Calculations with PET-MAD-S 1.6 in UPET were used to find the pressure giving RbNbF3 (cubic perovskite) a lattice parameter a of 4.18 Å, within 0.01 Å. Runs were possible only at the following settings: 0, 4, 8, 12 and 16 GPa.

The first run, at 0 GPa, gave 4.31 Å. The result up to this point was too high, and pressure usually shortens the lattice parameters. The search therefore went on with 8 GPa, which gave 4.18 Å. With this the target was reached within the tolerance. The search took two runs in total.